The question addressed here is at which biaxial strain in the (0001) plane the density of TiMnO3 (R3c) reaches 4.660 g/cm³, within 0.007 g/cm³, and calculations with LAMMPS at the rigid-ion Morse level are used to answer it. Only the settings -2.4, -1.6, -0.8 and 0 % are accessible to the calculations, which restricts the comparison to these points.

The search begins at −0.8 %, where the result is 4.704 g/cm³.

The result so far was too high, and since stretching a crystal usually lowers its density, the next run used 0 %, which gave 4.658 g/cm³. This value is within the tolerance of the target, so no further runs were needed, and the search was complete after two runs.